The search covers 8 crystals that contain gallium, and ends when a candidate with an effective hole mass of 0.195 mₑ, within 0.020 mₑ, is found. Each PBE calculation is done in GPAW. The crystal structures were relaxed beforehand with LDA.

Previously calculated values of the band gap are as follows for each candidate.

```json
[
  {"candidate": "ScAl6Ga3In2P12", "structure": "P1", "band gap (eV)": 1.59},
  {"candidate": "YScGaN3", "structure": "P3m1", "band gap (eV)": 0.76},
  {"candidate": "AlGa2N3", "structure": "P3m1", "band gap (eV)": 2.61},
  {"candidate": "GaAlSb2", "structure": "F-43m", "band gap (eV)": 0.45},
  {"candidate": "GaAlSb2", "structure": "Cm", "band gap (eV)": 0.42},
  {"candidate": "Ga2In4As3P3", "structure": "Cm", "band gap (eV)": 0.43},
  {"candidate": "Ga4AsP3", "structure": "Amm2", "band gap (eV)": 1.38},
  {"candidate": "GaInN2", "structure": "P3m1", "band gap (eV)": 0.47}
]
```

Candidates are picked using a trend seen in earlier results for crystals that contain gallium, where a larger band gap mostly goes with a larger effective hole mass. The first calculation, for AlGa2N3, gives an effective hole mass of 0.487 mₑ. The value is above the target. The next candidate has a smaller band gap: ScAl6Ga3In2P12, at 1.59 eV, which gives 0.462 mₑ. Since this lies above the target, the next candidate is GaInN2, with a smaller band gap of 0.47 eV. It gives 0.199 mₑ. With this result the crystal sought has been found, and the search ends.